### Selecting among films with (11-20) faces by ionisation energy

Out of 13 films with (11-20) faces, one with an ionisation energy of 4.9 eV is wanted, within 0.1 eV. The ionisation energy of each candidate is calculated separately, with PBE in CP2K 2026.2. All calculations used structures that had been relaxed beforehand with LDA.

For each candidate, the band gap has been calculated before. These values are collected in the table below.

| candidate | crystal structure | film | band gap (eV) |
|---|---|---|---|
| Zn5Se2S3(11-20) | R3m | 7.6 Å | 2.5 |
| CaZn2Sb2(11-20) | P-3m1 | 6.6 Å | 0.3 |
| ZnCdTeSe(11-20) | R3m | 12.7 Å | 1.2 |
| MgGeO3(11-20) | R-3 | 7.4 Å | 2.8 |
| ScGaN2(11-20) | R-3m | 9.3 Å | 1.2 |
| Na2YSbF8(11-20) | – | 8 Å, Sb at the surface | 4.8 |
| InAgAsI(11-20) | R3m | 6.5 Å | 1.0 |
| Zn3Cd2Se2S3(11-20) | R3m | 7.9 Å | 2.1 |
| LiGaO2(11-20) | R-3m | 8.7 Å | 2.7 |
| GaAlSb2(11-20) | R3m | 4.3 Å | 1.2 |
| Si2GeC(11-20) | P3m1 | 3.4 Å | 0.6 |
| ZnS(11-20) | R3m | 7.5 Å | 2.8 |
| CaHfO2F2(11-20) | R3m | 7.3 Å | 4.8 |

Among films with (11-20) faces, a larger band gap has mostly gone together with a higher ionisation energy in earlier results, and the search uses this to choose the next candidate.

1. Starting with ZnCdTeSe(11-20), the calculated ionisation energy is 5.1 eV.
2. Since the value is too high, the next choice is InAgAsI(11-20), with a smaller band gap of 1.0 eV. The result is 5.2 eV.
3. The result for InAgAsI(11-20) moved away from the target, against the rule of thumb, so the band gap does not settle the matter on its own. The search continues. Since the value is too high, the next choice is Si2GeC(11-20), with a smaller band gap of 0.6 eV. The result is 4.8 eV.

The result lies within the tolerance, which makes this the crystal the search set out to find.